### Target volume per atom for Nb2AlC (P6_3/mmc), varying the pressure

Target: a volume per atom of 13.761 Å³ for Nb2AlC (P6_3/mmc), within 0.040 Å³, to be reached by adjusting the pressure. Runs use PBE in VASP. Calculations are available at 0, 3, 6 and 12 GPa and at no other settings.

First run at 0 GPa gives 14.640 Å³. Current result too high, and pressure lowers the volume per atom, so the search moves to 6 GPa. Result: 14.180 Å³.

A linear estimate from the last two runs points to about 11.5 GPa. The closest available setting, 12 GPa, gives 13.789 Å³. The search ends with this run, as the result lies within the tolerance.

Table of these runs, chronological:

| pressure (GPa) | volume per atom (Å³) |
|---|---|
| 0 | 14.640 |
| 6 | 14.180 |
| 12 | 13.789 |